Our goal was a mean nearest-neighbour distance of 2.781 Å, within 0.002 Å, for Mn2InAu (P4/mmm). The question was which biaxial strain in the (110) plane gave this, and we found out by calculation with PBE in VASP. We restricted ourselves to -2, -1, 0, +1 and +2 %, because no calculations could be carried out at any other setting.

We started at 0 % and got 2.777 Å. At this point the value was too low. We knew that stretching a crystal usually moves its atoms apart, so we chose +1 % as the next setting, on the side that this pointed to. It gave 2.781 Å. That result fell within the tolerance of the target, and we ended the search after two runs.